Which pressure gives the wanted lattice parameter a for W2SeS3 (P3m1)

Target: a lattice parameter a of 3.145 Å for W2SeS3 (P3m1), within 0.002 Å. The setting to vary is the pressure. All runs use PBE+D3(BJ) in VASP. Only 0, 1.5, 3 and 4.5 GPa can be used. Other settings are not available for runs.

The opening run uses 0 GPa. It yields 3.184 Å. So far the result is too high. Since pressure usually shortens the lattice parameters, the search moves to 1.5 GPa. That run gives 3.171 Å.

A linear estimate from the last two runs points to about 4.5 GPa. The closest setting that can be used is 4.5 GPa. The result there is 3.146 Å. That is close enough to 3.145 Å. No further runs are needed.